### Searching crystals that contain sulfur for a target maximum zone-centre phonon frequency without LO shift

To find which of 14 crystals that contain sulfur reaches a maximum zone-centre phonon frequency without LO shift of 563.8 cm⁻¹ within 7.0 cm⁻¹, the candidates are calculated in turn with PET-OMAD-S in UPET.

The table below lists the mean nearest-neighbour distance of each candidate, taken from earlier calculations.

| candidate | structure | mean nearest-neighbour distance (Å) |
|---|---|---|
| Zn3CdS4 | Cm | 2.3440 |
| MgHg3Te2S2 | P3m1 | 2.6074 |
| ZnBeS2 | I-42d | 2.1574 |
| GaCdSbS4 | I-4 | 2.3786 |
| PdPtS2 | Pmm2 | 2.3054 |
| Cd3SeS2 | P3m1 | 2.5419 |
| AgAuS | Cmcm | 2.3777 |
| In3CuTe2S3 | P-62m | 2.4154 |
| Sc6As2S | C2/m | 2.6090 |
| Mg6Se5S | Cm | 2.5285 |
| GaCuS2 | I-42d | 2.2744 |
| Cd2Hg2Te2SeS | Pmm2 | 2.6512 |
| Mg3Sn3SeS5 | P3m1 | 2.7111 |
| HgSnTeS | Pmm2 | 2.7091 |

Previous results for crystals that contain sulfur point to a common trend, in which candidates with a larger mean nearest-neighbour distance mostly have a lower maximum zone-centre phonon frequency without LO shift. This trend is used to pick the next candidate. Starting with Mg3Sn3SeS5, the calculated maximum zone-centre phonon frequency without LO shift is 323.1 cm⁻¹. The last result falls short of the target, so ZnBeS2 is calculated next, with a smaller mean nearest-neighbour distance of 2.1574 Å. It gives 566.6 cm⁻¹. That meets the target of 563.8 cm⁻¹ within the tolerance, and the search stops after two runs.